Calculations with VASP 6.6.1, using r2SCAN, are employed to determine the biaxial strain in the (001) plane at which the mean nearest-neighbour distance of AlAgSe2 (I-42d) equals 2.466 Å to within 0.001 Å. Calculations are, however, available only at -1, -0.5, 0, +0.5 and +1 %, so the answer must be drawn from these settings alone.

A first calculation at 0 % produces 2.462 Å. It is known that stretching a crystal usually moves its atoms apart. As the result obtained so far is too low, the search moves accordingly to +1 %, where the value is 2.467 Å. This agrees with the target of 2.466 Å to within the tolerance, and the search ends after two runs. By interpolation, the setting that gives precisely 2.466 Å is about +0.800 %.